The target is a volume per atom of 11.052 Å³ for MgCo6P4 (P-6m2), within 0.006 Å³. We calculate with PBEsol in VASP to locate the strain along [0001] under uniaxial stress that gives it. Runs are available at -1, 0, +1 and +2 % and at no other setting.

A first calculation at 0 % gives 11.009 Å³.

It is known that stretching a crystal usually gives it more volume. As the present result is too low, the search continues with +1 % and finds 11.049 Å³. The value is close enough to the target, so the search concludes after two runs.